# Target band gap search across crystals that contain gallium

Task: among 14 crystals that contain gallium, locate one whose band gap lies within 0.10 eV of 1.47 eV. Each candidate gets its own LDA calculation in SIESTA 5.4.2. We take structures that were relaxed beforehand with PBEsol, not with the method of these calculations.

For guidance we list the known mean atomic mass of each candidate:

```
candidate      structure  mean atomic mass (u)
Na2Ga2Te3Se         Fmm2                  80.9
AlGa4As4P             Cm                  63.7
ScGaInN3            P3m1                  45.3
AlGaB2N4            P3m1                  21.8
ScAl4GaIn2O12         P1                  32.2
Ga5SbAs4             R3m                  77.0
Ga4SbAsP2           Pmm2                  67.2
ZrGaCo2          Heusler                  69.7
AlGaSbP              R3m                  62.4
AlGaIn4As6          P3m1                  83.8
GaInP2              R-3m                  61.6
MnGaFeAs            P2_1                  63.9
Al3Ga2P5            Imm2                  37.5
GaIn2P3             P3m1                  65.4
```

The choice follows a trend from earlier results: in crystals that contain gallium, the mean atomic mass and band gap mostly move in opposite directions, so a higher mean atomic mass points to a smaller band gap.

1. Starting candidate AlGaB2N4. Result: 3.11 eV.
2. Too high. We pick ScGaInN3 with a higher mean atomic mass of 45.3 u and obtain 1.43 eV.

This is the crystal we want, and the search ends.